**Finding a match for a given heat capacity at 300 K in crystals that contain tellurium**

Search among 12 crystals that contain tellurium for a heat capacity at 300 K of 22.53 J/(K·mol of atoms), tolerance 0.10 J/(K·mol of atoms). Method: PBEsol in Quantum ESPRESSO 7.5, one candidate per run. Earlier runs already give the mean nearest-neighbour distance for all candidates. See the table.

| candidate | structure | mean nearest-neighbour distance (Å) |
|---|---|---|
| NaLi3Te2 | Pn-3m | 2.90 |
| Mg2TeSe | I-42d | 2.63 |
| PbTe | rock salt | 3.22 |
| Ba2TeS | P4/mmm | 3.34 |
| Be4Te3S | P-43m | 2.26 |
| Zn2TeS | P-4m2 | 2.43 |
| ZnTe | wurtzite | 2.63 |
| CdTe | wurtzite | 2.81 |
| HgZnTe2 | P-4m2 | 2.69 |
| ReTeS | F-43m | 2.49 |
| Mg2TeSe | P-4m2 | 2.64 |
| Cd2TeS | Cm | 2.61 |

The choice follows a trend seen in earlier results. For crystals that contain tellurium, those with a larger mean nearest-neighbour distance mostly have a higher heat capacity at 300 K. The first run is on Mg2TeSe (P-4m2). It gives 23.31 J/(K·mol of atoms). Above target. Next candidate: ReTeS, whose mean nearest-neighbour distance is smaller at 2.49 Å. Result: 22.59 J/(K·mol of atoms). This is the crystal in question, and the search is done.